Finding the biaxial strain in the (001) plane at which NiPd2PtGe4 (Pm) reaches a target mean nearest-neighbour distance

Which biaxial strain in the (001) plane gives NiPd2PtGe4 (Pm) a mean nearest-neighbour distance of 2.4384 Å? We accept results within 0.0010 Å. The calculations use SIESTA 5.4.2 with AM05. The available settings are -4.5, -3, -1.5 and 0 %. Runs at any other setting are not possible.

We begin with 0 % and obtain 2.4451 Å.

The last run gives a value that is too high. The next setting follows from the fact that stretching a crystal usually moves its atoms apart. It is -3 %, and it gives 2.4294 Å.

The linear estimate from the last two runs is about -1.3 %. The closest setting we can use is -1.5 %. There the result is 2.4390 Å.

The value matches 2.4384 Å within the tolerance, and no further run is needed.